Here we have 9 crystals of space group R-3m, and we look for one with an effective hole mass of 0.526 mₑ, within 0.030 mₑ. The effective hole mass is calculated for one candidate at a time with PBE in FLEUR. Keep in mind that the structures were first relaxed with PBEsol, and only then were the values calculated with another method.

Before we start, it helps to look at the band gap of each candidate. These values come from earlier calculations:

```
candidate  band gap (eV)
RbLuS2             2.206
CsLuS2             1.987
LiGaS2             1.252
CdPbSe2            0.364
Cu3AgO2            0.731
SiGe               0.418
Mg3Zn2O5           2.474
SrPbF4             4.597
LiSbSe2            0.585
```

For crystals of space group R-3m, a larger band gap mostly goes with a larger effective hole mass, as earlier results show. That helps us decide which candidate to try. We start with Mg3Zn2O5. Its effective hole mass comes out as 1.173 mₑ. That is too high, so next we try a crystal with a smaller band gap: CsLuS2, whose band gap is 1.987 eV. It gives 0.505 mₑ. This is the one we were after, with the target of 0.526 mₑ met, and the search ends after two runs.